At which thickness of a film with (11-20) faces does the band gap of AlAgS2 (P3m1) come to 1.89 eV, within 0.04 eV? Calculations with r2SCAN in the unnamed plane-wave code answer this. The crystal structures were relaxed with PBEsol before these calculations. Runs are available only at the following settings: 5.2, 8.7, 12.2 and 15.7 Å.

Starting at 12.2 Å, the calculation gives 1.97 eV.

Too high so far. To find out which way to move, a second run is done at 8.7 Å, with a result of 1.88 eV. This is close enough to 1.89 eV, so no further runs are needed.